At which pressure does the Fermi velocity of Ti (P6/mmm) come to 2.59 ×10⁵ m/s, within 0.01 ×10⁵ m/s? Calculations with LDA in GPAW are used to answer this. Calculations are available only at the following settings: 0, 3, 6 and 12 GPa.

At 12 GPa, the first run yields 2.71 ×10⁵ m/s. The search proceeds to 6 GPa and obtains 2.59 ×10⁵ m/s. This follows from the first run, made at the edge of the range, having returned too high a value, which left only one side to explore. This value is acceptable, being within the tolerance, and the search concludes with two runs in all.